We look among 9 crystals of space group Amm2 that contain nitrogen for a density of 5.11 g/cm³, within 0.10 g/cm³. The density is computed for a single candidate at a time, using PET-OMAD-S+D3(BJ) in UPET 0.3.1.

One property is known from the start: the mean atomic mass. The table lists it for every candidate.

| candidate | mean atomic mass (u) |
|---|---|
| Sc2Al3InN6 | 30.8 |
| Al2GaB3N6 | 20.0 |
| AlB2N3 | 15.1 |
| YSc2Al3N6 | 28.7 |
| AlB7N8 | 13.4 |
| InB7N8 | 18.9 |
| Sc2Al3GaN6 | 27.1 |
| AlB5N6 | 13.8 |
| ScB7N8 | 14.5 |

Among crystals of space group Amm2 that contain nitrogen, a higher mean atomic mass mostly goes with a higher density, according to earlier results. The search uses this to pick the next candidate.

The first candidate is AlB2N3. Its density comes out at 2.34 g/cm³. The result is below the target. We turn to a crystal with a higher mean atomic mass: Sc2Al3InN6, at 30.8 u. Its result is 5.17 g/cm³. That matches the target of 5.11 g/cm³. The search ends here, after two runs.